We look for the biaxial strain in the (0001) plane that brings the volume per atom of ZrHfTiN3 (P3m1) to 11.27 Å³, with a tolerance of 0.02 Å³, using PBE calculations in VASP. The runs are restricted to -1.5, -0.75, 0, +0.75 and +1.5 %, and no other settings can be used.

Starting at 0 %, we obtain 11.17 Å³. At this stage the value is too low. We know that stretching a crystal usually gives it more volume, so we move to +1.5 % and obtain 11.37 Å³. From a straight line through the two most recent points, the target lies near +0.75 %. At +0.75 %, the nearest available setting, the result is 11.27 Å³. The target of 11.27 Å³ is met within the tolerance, and the search ends here.